This search varies the pressure for BaSc2TiO6 (R32). The target lattice parameter c is 14.3462 Å, within 0.0200 Å. Each run is a calculation with rigid-ion Morse in LAMMPS 22 Jul 2025. Calculations can be done at 0, 2.5, 5 and 10 GPa and at no other setting.

The first run, at 0 GPa, gives 14.6142 Å.

Result so far: too high. From physics, pressure usually shortens the lattice parameters. The search therefore continues with 2.5 GPa, which gives 14.4696 Å.

A straight line through the last two runs reaches the target at about 4.6 GPa. The nearest available setting is 5 GPa. It gives 14.3429 Å.

The run at 5 GPa gives 14.3429 Å. This meets the target of 14.3462 Å. Total: three runs.